# A crystal with a target elastic constant C33 among crystals that contain yttrium

Here 14 crystals that contain yttrium are screened for an elastic constant C33 of 315.6 GPa, within 10.0 GPa. The elastic constant C33 of each candidate is computed separately with PET-OMAD-S in UPET.

The volume per atom of each candidate is known from earlier calculations. The following table lists these values.

| candidate | structure | volume per atom (Å³) |
|---|---|---|
| KYS2 | R-3m | 24.996 |
| YSc4N5 | R-3m | 11.751 |
| YOF | R-3m | 12.885 |
| LiYS2 | R-3m | 19.590 |
| YAl2Ga3N6 | P3m1 | 12.046 |
| YCo2B2 | I4/mmm | 11.443 |
| CsYS2 | R-3m | 27.880 |
| YSc2In2N5 | R-3m | 12.329 |
| NaYS2 | R-3m | 22.090 |
| RbYS2 | R-3m | 26.385 |
| Y2Se3 | R-3c | 27.942 |
| YScGaN3 | P3m1 | 11.572 |
| Y6SiPbC2 | P4/mmm | 22.174 |
| Y2ScInN4 | R-3m | 13.035 |

Earlier results for crystals that contain yttrium point to a relation between volume per atom and elastic constant C33. A larger volume per atom mostly comes with a lower elastic constant C33. The search is guided by this relation.

1. The search starts with YScGaN3, which gives 365.9 GPa.
2. The result is above the target. The next candidate, Y2ScInN4, has a larger volume per atom of 13.035 Å³ and gives 311.5 GPa.

With this result, the target of 315.6 GPa is met within the tolerance. The crystal sought has thus been found.